The question is which of 8 crystals with the rock-salt structure has an elastic constant C11 of 213.2 GPa, within 20.0 GPa. I calculate the elastic constant C11 with optB88-vdW in SIESTA 5.4.2, one candidate at a time.

I collected the formation energy of the candidates from earlier calculations in the following table.

| candidate | formation energy (eV/atom) |
|---|---|
| LaS | −2.4354 |
| ZrN | −2.1893 |
| HfN | −2.1334 |
| SrO | −3.2513 |
| YS | −2.3557 |
| CdO | −1.3467 |
| ScS | −2.2221 |
| TiN | −2.1910 |

For crystals with the rock-salt structure, earlier results link a higher formation energy to a higher elastic constant C11 in most cases. That guided which candidate I took. First run: ScS, giving 251.6 GPa. The value lies above the target, which points to a lower formation energy. The next candidate is YS, with −2.3557 eV/atom, and it yields 242.6 GPa. Above the target, so next comes LaS, whose formation energy is lower at −2.4354 eV/atom. It gives 201.0 GPa. This is the crystal I was looking for, so the search ends here.